The aim is to find a crystal among 12 crystals that contain indium whose density is 9.23 g/cm³, accurate to 0.20 g/cm³. Candidates are run one at a time with LDA in Quantum ESPRESSO. For every candidate, the mean atomic mass is known in advance and is listed below.

```
candidate,mean atomic mass (u)
InPt5Si (P4/mmm),159.8
GaInP2 (Pmn2_1),61.6
AlIn2P3 (P-3m1),58.3
Al2InSb3 (I-4m2),89.0
GaIn2N3 (P-3m1),56.9
Al2GaInP4 (P3m1),45.3
In3SbAsP (Imm2),95.4
Sc3AlIn2N6 (C2/m),39.6
InBiO4 (Cmcm),64.6
TiInRh2 (Heusler),92.1
InTlTe2 (I4/mcm),143.6
In2CoNi (P4/mmm),86.8
```

Among crystals that contain indium, a higher mean atomic mass has mostly gone with a higher density in earlier results. We use this to choose the next candidate. A first calculation, for GaInP2, yields a density of 4.65 g/cm³. The result is too low. Choosing a higher mean atomic mass, we take In3SbAsP, whose mean atomic mass is 95.4 u, and get 5.59 g/cm³. The value falls short of the target, which points to a higher mean atomic mass. The next candidate is InTlTe2, with 143.6 u, giving 7.91 g/cm³. Too low, then, so we look for a higher mean atomic mass and pick InPt5Si (159.8 u). The result is 17.31 g/cm³. Across four runs, nothing turned up. The results and the search rule together point to a mean atomic mass somewhere between 143.6 u and 159.8 u, and no remaining candidate has a value there. Of those calculated, InTlTe2 came closest, with 7.91 g/cm³.